**The minimum direct gap of films with (100) faces and the search for a target value**

The aim was to find, among 10 films with (100) faces, a crystal with a minimum direct gap of 3.18 eV within 0.10 eV. Calculations used PBEsol in VASP, one candidate after another. We list below the mean nearest-neighbour distance of each candidate. The values come from earlier calculations.

```
candidate,crystal structure,film,mean nearest-neighbour distance (Å)
AlInAg2Se4(100),I-4,12.0 Å,2.446
AlPO4(100),I-4,10.1 Å,1.577
Ga3SbAs2(100),C2,12.4 Å,2.475
KCdSb(100),P4/nmm,19.2 Å,3.092
CdPbS2(100),Pmn2_1,5.8 Å,2.522
HfGeO4(100),Cmmm,9.8 Å,1.903
GaIn2P3(100),Imm2,4.0 Å,2.364
GaIn4As5(100),I-4,9.5 Å,2.612
Cd5TeSe2S2(100),Imm2,8.6 Å,2.548
AlGaO3(100),–,"12 Å, Al at the surface",1.844
```

For films with (100) faces, earlier results show that the minimum direct gap is mostly smaller where the mean nearest-neighbour distance is larger. The search made use of this. We began with HfGeO4(100), which gives 0.74 eV. To raise the result, we chose AlPO4(100), whose mean nearest-neighbour distance is smaller (1.577 Å). This gives 3.90 eV. To lower the result, we chose AlGaO3(100), whose mean nearest-neighbour distance is larger (1.844 Å). This gives 3.12 eV. Its value matches 3.18 eV within the tolerance, so this crystal is the one we looked for.